# Screening crystals that contain tungsten for a target volume per atom

Using RPBE in VASP, candidates from 8 crystals that contain tungsten are calculated one after another to find a volume per atom of 17.5 Å³, within 0.2 Å³. The table below lists the mean atomic mass, already known, for each candidate.

\begin{tabular}{lrr}
\hline
candidate & structure & mean atomic mass (u) \\
\hline
AuW & zinc blende & 190.41 \\
NiPdIrWMo & P-3m1 & 127.42 \\
WC & WC type & 97.93 \\
WSi2 & P6\_222 & 80.00 \\
WGe & rock salt & 128.24 \\
WC & Cmmm & 97.93 \\
WSi2 & I4/mmm & 80.00 \\
NiPdIrWMo & Cm & 127.42 \\
\hline
\end{tabular}

For crystals that contain tungsten, earlier results point to a link: a higher mean atomic mass usually comes with a larger volume per atom. The search uses this as a guide.

1. The first candidate is WSi2 (P6_222), with a volume per atom of 13.8 Å³.
2. This is too low, so a crystal with a higher mean atomic mass is next: WC (WC type), with 97.93 u. It gives 10.7 Å³.
3. Moving away from the target, the result for WC (WC type) goes against the rule of thumb, and the mean atomic mass is evidently not all that counts. The search goes on. Since the result is below the target, the next candidate has a higher mean atomic mass. The choice is WGe (128.24 u), which gives 17.5 Å³.

Thus the crystal being looked for is found after three runs.